Search over share of Ba replaced by Sr for a given band gap of BaIF (P4/nmm)

At which share of Ba replaced by Sr does the band gap of BaIF (P4/nmm) come to 5.245 eV, within 0.006 eV? Calculations with HSE06@PBE in GPAW 26.7.0 are used to answer this. All structures had previously been relaxed with PBE. The available settings are limited to 0, 25, 50, 75 and 100 %.

The initial run is at 100 %. It gives 5.256 eV.

The first run used the setting at one end of the range. Its value was too high. Only settings on one side are left, so 50 % is next. It gives 5.224 eV.

Fitting a straight line to the last two results puts the target near 83 %. The run is made at 75 %, the nearest available setting, giving 5.226 eV.

The results for 75 % and 100 % enclose 5.245 eV, yet both fall outside the tolerance, and these two settings are neighbours. The best available result is therefore 5.256 eV, from 100 %. On a straight line between the two, the target is reached at about 91 %.